**Identifying a crystal of suitable maximum zone-centre phonon frequency without LO shift among crystals of space group R-3m**

Among 8 crystals of space group R-3m, the aim is to find one whose maximum zone-centre phonon frequency without LO shift equals 702.6 cm⁻¹ to within 20.0 cm⁻¹. Candidates are calculated one after another with r2SCAN in the unnamed plane-wave code.

The candidates and their known mean atomic mass are listed in the table below.

| candidate | mean atomic mass (u) |
|---|---|
| Al2AsP | 40 |
| NaLuO2 | 57 |
| NaLuSe2 | 89 |
| NaLuS2 | 66 |
| SnPb6S7 | 113 |
| ZrSi5N8 | 25 |
| Mg2Ni3B | 39 |
| KAsO2 | 37 |

For crystals of space group R-3m, earlier results indicate that the mean atomic mass and the maximum zone-centre phonon frequency without LO shift mostly move in opposite directions: a higher mean atomic mass tends to accompany a smaller value of maximum zone-centre phonon frequency without LO shift. The choice of candidates follows this. The search starts with NaLuSe2, whose maximum zone-centre phonon frequency without LO shift comes out as 189.7 cm⁻¹. This result is too low, so the next candidate has a lower mean atomic mass: KAsO2, with 37 u. It gives 445.7 cm⁻¹. To raise the value, the next candidate is ZrSi5N8, with a lower mean atomic mass of 25 u. Its result is 950.6 cm⁻¹. Taken together with the rule that guided the search, the results so far place the mean atomic mass of the wanted crystal between 25 u and 37 u. None of the untried candidates has a mean atomic mass in that interval, so the search ends here after three runs. The closest result was that of ZrSi5N8, at 950.6 cm⁻¹.